We searched for the strain along [0001] under uniaxial stress that brought the volume per atom of AlN (wurtzite) to 10.52 Å³, within 0.01 Å³, using r2SCAN calculations in VASP. Runs were limited to -2, -1, 0, +1 and +2 %, and the answer was sought among these settings only.

We started at 0 %, which gave 10.38 Å³. The value at that point was too low. Since stretching a crystal usually gives it more volume, the next run used +1 %, which gave 10.45 Å³. Drawing a straight line through the last two results gave about +2.0 % for the target. The run at +2 %, the nearest possible setting, gave 10.52 Å³. This was within the tolerance, and the search ended there.